Target minimum direct gap within crystals of three elements

Goal: find which of 10 crystals of three elements has a minimum direct gap of 2.104 eV, within 0.200 eV. The minimum direct gap is calculated for one candidate at a time with mBJ in VASP. Relaxation was done separately, with PBE, ahead of these calculations.

The table gives the mean atomic mass of each candidate, known in advance.

\begin{tabular}{lr}
\hline
candidate & mean atomic mass (u) \\
\hline
AlGaO3 (R-3) & 28.9 \\
LiAgF2 (I-42d) & 38.2 \\
Si2SnSe6 (C2) & 72.1 \\
ZnHgSe2 (P3m1) & 106.0 \\
GaAl3As4 (Pm) & 56.3 \\
YAlO3 (P6\_3/mmc) & 32.8 \\
Al2Ga3N5 (I-4m2) & 33.3 \\
Zn3Cd4Te7 (Imm2) & 109.9 \\
Sn2CO6 (C222) & 38.4 \\
Zr3HfO8 (P-4m2) & 48.3 \\
\hline
\end{tabular}

In crystals of three elements, mean atomic mass is a useful guide, since earlier results mostly pair a higher mean atomic mass with a smaller minimum direct gap.

1. The search begins with AlGaO3, whose minimum direct gap is 5.802 eV.
2. Since the value is too high, Si2SnSe6 is tried next for its higher mean atomic mass of 72.1 u. It gives 1.380 eV.
3. Following a straight line through the last two results, a mean atomic mass of about 65.0 u should fit. GaAl3As4, with 56.3 u, is the nearest remaining and gives 1.810 eV.
4. The last two results give a linear estimate of about 45.5 u for the mean atomic mass. Among the remaining crystals Zr3HfO8 is closest, at 48.3 u. It gives 5.083 eV.

Target 2.104 eV not reached. The rule behind the search and the results to date point to a mean atomic mass between 48.3 u and 56.3 u. No untried candidate lies there. The closest result came from GaAl3As4, with 1.810 eV.